Using PBEsol in Quantum ESPRESSO 7.5, we look for the pressure at which Zr (hcp) reaches a basal-plane product of resistivity and mean free path of 13.62 ×10⁻¹⁶ Ω m², allowing a deviation of 0.10 ×10⁻¹⁶ Ω m². It is worth keeping in mind that the runs are limited to a fixed set of settings, namely 0, 2, 4 and 8 GPa.

A first calculation at 0 GPa yields 14.81 ×10⁻¹⁶ Ω m². Since the first run, made at the end of the range, gave a value that was too high, every setting that could lower it lies on the same side. We take 4 GPa next and find 13.55 ×10⁻¹⁶ Ω m². This is within the tolerance of the target, so the search ends here.